## The biaxial strain in the (010) plane that gives TaNbN2 (Pmm2) a chosen density

At which biaxial strain in the (010) plane does the density of TaNbN2 (Pmm2) reach 11.63 g/cm³? A deviation of 0.03 g/cm³ is allowed. The runs use PBE in VASP 6.6.1. The settings at which a calculation may be performed are restricted to -1, 0, +1 and +2 %.

A first calculation at 0 % gives 11.45 g/cm³.
So far the result was too low. It is known that stretching a crystal usually lowers its density. That pointed to -1 % as the next setting. The run gave 11.62 g/cm³.
The target is met within the tolerance. That ends the search after two runs.